Using GLLB-SC in GPAW, runs on GeSn3O4 (C2/m) are made at several values of pressure until the minimum direct gap comes to 3.04 eV, within 0.03 eV. The geometries were not relaxed in these calculations but taken from an earlier relaxation with rev-vdW-DF2. It should be recorded that runs were possible at 0, 1.5, 3, 4.5 and 6 GPa and at no other settings.

The series began at 0 GPa, with a result of 3.22 eV.

Because the first run was made at the extreme setting and its result was too high, the search can proceed in one direction only. The run at 1.5 GPa followed and gave 3.05 eV.

The result agrees with the target of 3.04 eV within the tolerance, so no further runs are needed. The search took two runs.